Lattice parameter a of LiLaIn6 (P4/mmm) as a function of share of In replaced by Ga

For LiLaIn6 (P4/mmm), the share of In replaced by Ga is sought at which the lattice parameter a equals 4.321 Å, within 0.020 Å. Calculations with r2SCAN, carried out in the unnamed code, provide the answer. The available settings are restricted to 0, 8.3, 50, 83.3 and 100 %, and no intermediate values can be computed.

The initial run is made at 0 %. It gives 4.673 Å.
A value that is too high at the extreme setting used first confines the search to one side. Accordingly, the next run is made at 50 % and gives 4.426 Å.
A straight line through the last two runs reaches the target at about 71.3 %. The nearest available setting is 83.3 %, which gives 4.364 Å.
Although the change moved toward the target, it fell short, so the search proceeds further, to 100 %. The result there is 4.319 Å.
The result is thus close enough to the target, and the search is complete after four runs.
If one interpolates between the runs, the setting for exactly 4.321 Å is about 99.26 %.